The lattice parameter a of Zr2TiO6 (Immm) was calculated with MACE 0.3.16 at the MACE-MPA-0 level for several values of the pressure, until a value of 3.5785 Å was reached within 0.0010 Å. No runs are possible at settings other than 0, 1.5, 3 and 6 GPa.

At 0 GPa, a value of 3.5932 Å was obtained. The value obtained so far was too high. Since pressure usually shortens the lattice parameters, the search moved to 3 GPa, which gave 3.5784 Å. This result agrees with the target within the tolerance, so that no further runs were required.